We now use the unnamed code and LDA to find out at what biaxial strain in the plane normal to [001] the pressure of CdTe (zinc blende) comes to 0.60 GPa, allowing a tolerance of 0.06 GPa. Only the following settings are available for the runs: -3, -2, -1.5, -1, -0.5, +0.5, +2, +2.5 and +3 %.

We begin at +2.5 %, which gives -0.68 GPa.
So far the value is too low. Since stretching a crystal lowers the pressure in it, the next setting to try is +2 %, which gives -0.55 GPa.
The last two runs define a straight line, which crosses the target near -2.42 %. The closest setting on offer is -2 %. It gives 0.61 GPa.
The result is close enough to the target value of 0.60 GPa, so no further runs are needed.